# Search among crystals that contain indium for a specified band gap

Question: which of 11 crystals that contain indium has a band gap of 2.13 eV, within 0.10 eV? The band gap is calculated for one candidate at a time with HSE06 in the unnamed plane-wave code. Structures used here had been relaxed beforehand with PBEsol. Each candidate's mean atomic mass is available beforehand, as listed here.

| candidate | mean atomic mass (u) |
|---|---|
| Al2GaInBP5 (R3m) | 40.42 |
| InSb (zinc blende) | 118.29 |
| Al3InO6 (R3) | 29.18 |
| Sc4GaInN6 (Pm) | 37.37 |
| ScInTe2 (R-3m) | 103.74 |
| AlIn3Sb3As (R3m) | 101.46 |
| Al2InP2N (P3m1) | 40.79 |
| InBi (P4/nmm) | 161.90 |
| AlInO3 (Cm) | 37.96 |
| YAl6GaIn4N12 (P1) | 39.50 |
| Al2InSbP2 (P3m1) | 58.75 |

Within crystals that contain indium, the mean atomic mass and the band gap have tended to move in opposite directions: those with a higher mean atomic mass mostly have a smaller band gap. This informs the choice. A first calculation for Al2InP2N returns 0.00 eV. Next, Al3InO6, picked for its lower mean atomic mass of 29.18 u because the last value was too low. It returns 5.47 eV. Drawing a straight line through the last two points places the target near a mean atomic mass of 36.27 u. Sc4GaInN6 (37.37 u) is nearest among those left and gives 2.18 eV. The crystal meets the requirement, so no further candidates are checked. Total: three runs.